### Setting the density of Si3GeSn2 (Imm2) by strain along [010] under uniaxial stress

The aim here is to find the strain along [010] under uniaxial stress at which Si3GeSn2 (Imm2) has a density of 4.348 g/cm³, give or take 0.004 g/cm³. Each run uses PBEsol in VASP 6.6.1. The available settings are limited to -1.5, 0, +1.5 and +3 %.

First up is +1.5 %, giving 4.372 g/cm³.

+3 % comes next, because the value is too high and stretching a crystal usually lowers its density. This run gives 4.350 g/cm³.

Close enough to 4.348 g/cm³, so no further runs are needed.